Using PBEsol in VASP, I calculate the surface energy of 14 films that contain vanadium one by one until one comes to 2.66 J/m², within 0.10 J/m². Here is the mean nearest-neighbour distance of each candidate, as known from previous calculations.

| candidate | crystal structure | film | mean nearest-neighbour distance (Å) |
|---|---|---|---|
| VPt2(001) | Immm | 16.8 Å | 2.67 |
| VSnO4(100) | Cmmm | 6.5 Å | 1.88 |
| VPt3(111) | Cu3Au type | 6.7 Å | 2.67 |
| VO2(100) | P4_2/mnm | 11.3 Å | 1.84 |
| Ti2VMoN2(100) | Imm2 | 6.0 Å | 1.96 |
| NbVO5(010) | Cm | 7.4 Å | 1.74 |
| V2O3(0001) | R-3c | 9.5 Å | 1.88 |
| Ta2VC3(010) | C2/c | 13.9 Å | 2.11 |
| VRuO4(010) | P2_1/c | 9.5 Å | 1.85 |
| VWSi3Ge(010) | Amm2 | 6.8 Å | 2.52 |
| V2Cd2O7(110) | C2/m | 16.3 Å | 1.80 |
| V2CO(11-20) | R-3m | 4.4 Å | 1.97 |
| NbVC2(11-20) | P-6m2 | 9.1 Å | 1.97 |
| V2CdO6(010) | C2/m | 3.6 Å | 1.74 |

For films that contain vanadium, a larger mean nearest-neighbour distance has mostly gone with a higher surface energy in earlier results, and this guides my choice.

The first candidate is VRuO4(010), and its surface energy comes out as 0.98 J/m². The result is below the target. I therefore choose VWSi3Ge(010), with a larger mean nearest-neighbour distance of 2.52 Å, and get 2.25 J/m². I need a higher value, so I go to a crystal with a larger mean nearest-neighbour distance. For VPt2(001), with 2.67 Å, I get 2.64 J/m². That fits 2.66 J/m² within the tolerance, and the search ends after three runs.